The exercise asked which of 13 crystals that contain platinum had an elastic constant C44 of 89 GPa, within 3 GPa. The elastic constant C44 was calculated with PET-OMat-S in UPET, one candidate at a time.

The table below lists the volume per atom of each candidate, taken from earlier calculations.

| candidate | volume per atom (Å³) |
|---|---|
| NiPtF6 (R-3) | 12.754 |
| FeCo4Pt3 (I4/mmm) | 12.976 |
| Fe4Ni2PdPt (P4/mmm) | 12.562 |
| Mn2Fe4CoPt (P4/mmm) | 12.062 |
| PtGeO2 (R-3m) | 12.690 |
| TiAlPt2 (P4/mmm) | 15.058 |
| Zr2NiPt (P4/mmm) | 17.697 |
| MnFe2CoPt2 (P4/mmm) | 13.473 |
| Co2Pt2SnSb (R3m) | 18.997 |
| Sc2V2CuPt (P4/mmm) | 16.736 |
| Al6Pt3Rh (P3m1) | 16.100 |
| Co4PtRuSi6 (I-42m) | 13.510 |
| GaCu6Pt (P4/mmm) | 12.725 |

The choice was guided by earlier results for crystals that contain platinum: among them, a larger volume per atom mostly came with a lower elastic constant C44.

1. The first candidate was Co2Pt2SnSb, whose elastic constant C44 came out as 9 GPa.
2. Since the value was below the target, the search moved to a smaller volume per atom with MnFe2CoPt2, at 13.473 Å³, which gave 91 GPa.

With the value inside the tolerance around the target of 89 GPa, this crystal was the answer, found after two runs.